# Search over biaxial strain in the (001) plane for a target mean nearest-neighbour distance of Si3Ge2SnC2 (Pmm2)

The target was a mean nearest-neighbour distance of 2.141 Å, within 0.001 Å, for Si3Ge2SnC2 (Pmm2), to be reached by choosing the biaxial strain in the (001) plane. The calculations were done with r2SCAN in VASP 6.6.1. The calculations could be set up only at the following settings: 0, +0.8, +1.6 and +2.4 %.

At 0 %, the first result was 2.122 Å. At this point the result was too low. It is known that stretching a crystal usually moves its atoms apart, so the search moved to +1.6 %. This gave 2.134 Å. A linear estimate from the last two runs put the target at about +2.53 %, so the next run was at +2.4 %, the closest setting available. It gave 2.141 Å. That value was close enough to 2.141 Å, and the search stopped there, having taken three runs.

The runs described above are collected in the table below, in the order in which they were performed.

| strain (%) | mean nearest-neighbour distance (Å) |
|---|---|
| 0 | 2.122 |
| 1.6 | 2.134 |
| 2.4 | 2.141 |